### Screening point defects in crystals that contain nitrogen for a target defect formation energy

This workflow searches 9 point defects in crystals that contain nitrogen for one whose defect formation energy equals 5.1 eV to within 0.2 eV, calculating candidates one after another with PET-OMat-S in UPET 0.3.1. Earlier calculations already provide the outward shift of the neighbours for every candidate, and these values are collected in the following table.

```
candidate  crystal structure                                                     defect  mean outward shift of neighbours (Å)
ScAl2InN4                 Pm  N vacancy (next to 1 Al, 2 In and 1 Sc), cell of 31 atoms                                   0.0
Al5GaN6                   Cm                  N vacancy (site 6 of 6), cell of 35 atoms                                   0.0
Ga5InN6                 P3m1                 Ga vacancy (site 2 of 5), cell of 35 atoms                                   0.3
Al2GaN3                   R3                  N vacancy (site 1 of 4), cell of 47 atoms                                   0.0
Hf3TiN4                Pm-3m                        Hf-on-Ti antisite, cell of 32 atoms                                   0.0
AlGa3AsN3               P3m1                 Ga vacancy (next to 3 N), cell of 31 atoms                                  −0.1
Nb3CN2                 P-6m2         Nb vacancy (next to 3 C and 3 N), cell of 23 atoms                                   0.1
In5As4N                  R3m                 As vacancy (site 3 of 4), cell of 29 atoms                                  −0.2
TaNb3PN3                  Pm            P-on-N antisite (site 1 of 3), cell of 32 atoms                                   0.1
```

In earlier results for point defects in crystals that contain nitrogen, crystals whose outward shift of the neighbours is larger mostly have a defect formation energy that is higher, which serves as a guide for the selection.

The first calculation, for the Ga vacancy in AlGa3AsN3, yields 0.2 eV.

With the last result too low, the Nb vacancy in Nb3CN2 is chosen next for its larger outward shift of the neighbours of 0.1 Å. Its calculation gives 5.0 eV.

This crystal is therefore the one the search was looking for, and the search ends after two runs.